The aim is to find the biaxial strain in the (0001) plane at which K2TaNbO6 (R3m) has a minimum direct gap of 2.68 eV, to within 0.02 eV. Calculations were performed with PBE using Quantum ESPRESSO. Results exist for the settings 0, +1.5, +3 and +4.5 % only. Intermediate settings were not computed.

A first calculation at 0 % gives 2.28 eV.

A value that is too low at the outermost setting leaves only one direction open. This was the outcome of the first run, and the search continued with +1.5 %, which gave 2.41 eV.

From the last two points, a linear estimate puts the target at roughly +4.6 %. The nearest setting is +4.5 %, where the result is 2.69 eV.

With this result the target of 2.68 eV is met within the tolerance, and the search ends.

The runs described above are listed in the table below in the order in which they were carried out.

```
strain (%)  minimum direct gap (eV)
0                              2.28
1.5                            2.41
4.5                            2.69
```